The 10 candidates are crystals of space group P4mm, and the aim is a net spin moment per atom of 1.3 μB within 0.1 μB. Calculations use PBEsol in GPAW, one candidate per run.

Earlier calculations give the following values of density of states near the Fermi level for the candidates.

<table>
<tr><th>candidate</th><th>DOS within 0.2 eV of the Fermi level (states/eV per atom)</th></tr>
<tr><td>InCoCu2</td><td>0.73</td></tr>
<tr><td>CrInFeCu</td><td>0.91</td></tr>
<tr><td>Mn3Rh3Sn2</td><td>0.99</td></tr>
<tr><td>GaCoCu2</td><td>0.53</td></tr>
<tr><td>Ti2Cu5AgMo2</td><td>0.54</td></tr>
<tr><td>Al2CoNi3</td><td>1.04</td></tr>
<tr><td>MnCoPdPt</td><td>0.90</td></tr>
<tr><td>AlCoCu2</td><td>0.51</td></tr>
<tr><td>CoNiBi2O6</td><td>0.48</td></tr>
<tr><td>Y2CoNiO6</td><td>0.46</td></tr>
</table>

Among crystals of space group P4mm, a higher density of states near the Fermi level has mostly gone with a larger net spin moment per atom in earlier results. The choice is guided by this. For Y2CoNiO6, taken first, the net spin moment per atom is 0.0 μB. Below target, so the next candidate has a higher density of states near the Fermi level: CrInFeCu at 0.91 states/eV per atom, giving 1.3 μB. This crystal matches the target, so the search is stopped. Total: two runs.